We have 11 crystals that contain phosphorus, and we want to find one with a minimum direct gap of 2.111 eV, within 0.100 eV. The minimum direct gap is calculated with HSE06 in VASP 6.6.1, one candidate at a time. The atomic positions and cell shapes come from an earlier relaxation with PBEsol.

The table below lists the mean atomic mass of each candidate, which is already known:

| candidate | mean atomic mass (u) |
|---|---|
| Al2GaAs2P (Imm2) | 50.75 |
| CsInP2S6 (Imm2) | 50.20 |
| Al6SbAs3P2 (Cm) | 47.53 |
| GaBP2 (P-4m2) | 35.62 |
| Ga3AsP2 (P3m1) | 57.67 |
| Al2SbP (P-4m2) | 51.67 |
| CdSnSbP (R3m) | 95.96 |
| YPO4 (I4_1/amd) | 30.65 |
| Ga2AsP (I-42d) | 61.34 |
| CsZn4AsP2 (P4/mmm) | 66.41 |
| Ca3BPO3 (P6_3/mmc) | 26.25 |

Earlier results for crystals that contain phosphorus show that those with a higher mean atomic mass mostly have a smaller minimum direct gap. We can use this to guide our choice among the candidates. We begin the search with CdSnSbP. The result is 0.576 eV. Since the value is too low, a crystal with a lower mean atomic mass is chosen next. This is CsZn4AsP2, with 66.41 u, and it gives 1.019 eV. Too low. So the next pick has a lower mean atomic mass. Ga3AsP2, with 57.67 u, gives 2.170 eV. That is within the tolerance, which means we have found the crystal we wanted.